**Adjusting pressure to reach a chosen change in volume per atom for TiMo (Cmmm)**

We want the pressure that brings the change in volume per atom of TiMo (Cmmm) to -3.93 %, give or take 0.30 %. Calculations with PBE, run in VASP, are used to find it. Runs can only be done at 4, 8, 12 and 16 GPa. Nothing in between is available.

At 4 GPa the calculation returns -2.16 %. Value too high on the first run, at the limit of the range. With only one side left to try, 12 GPa is the obvious next step. It returns -5.88 %.

By a linear estimate the target sits at about 7.8 GPa, so the next run is at the nearest available setting, 8 GPa. Result: -4.11 %. That is near enough to -3.93 %. Search finished after three runs.